Screening crystals of the CsCl type by lattice parameter a

Which of 11 crystals of the CsCl type has a lattice parameter a of 3.165 Å, within 0.010 Å? We calculate the lattice parameter a one candidate at a time with LDA in VASP 6.6.1. For every candidate, the mean atomic mass is known in advance. The table lists it.

| candidate | mean atomic mass (u) |
|---|---|
| VRe | 119 |
| FePt | 125 |
| TiMo | 72 |
| ZnNi | 62 |
| HfCu | 121 |
| GaRu | 85 |
| MnFe | 55 |
| RuGe | 87 |
| ZnCu | 64 |
| NbRu | 97 |
| LiAg | 57 |

Earlier results for crystals of the CsCl type show that those with a higher mean atomic mass mostly have a larger lattice parameter a, and this guides the choice.

The search begins with ZnNi. Its lattice parameter a is 2.813 Å.

The result is too low, so we move to a crystal with a higher mean atomic mass: HfCu, with 121 u. It gives 3.159 Å.

This crystal meets the criterion, and the search closes.